**Tuning the uniaxial stress of Al2O3 (R-3c) by changing the strain along [1-100] under uniaxial stress**

The task: find the strain along [1-100] under uniaxial stress at which Al2O3 (R-3c) has a uniaxial stress of -6.245 GPa, give or take 0.600 GPa. Calculations with rigid-ion Morse, run in LAMMPS, will answer it. You cannot pick any value you like here. Runs are possible at -1.6, -0.8, +0.8 and +1.6 %, and at no other settings.

To begin, a run at +1.6 % yields 5.672 GPa. So far the value is too high. Since more stretching needs more tensile stress, the next setting should lie on the side this points to, so we try +0.8 %. It gives 2.925 GPa.

From the last two runs, a linear estimate puts the target at roughly -1.87 %. We take -1.6 %, the nearest available setting, and obtain -6.417 GPa. Here the result matches the target of -6.245 GPa within the tolerance, and the search ends.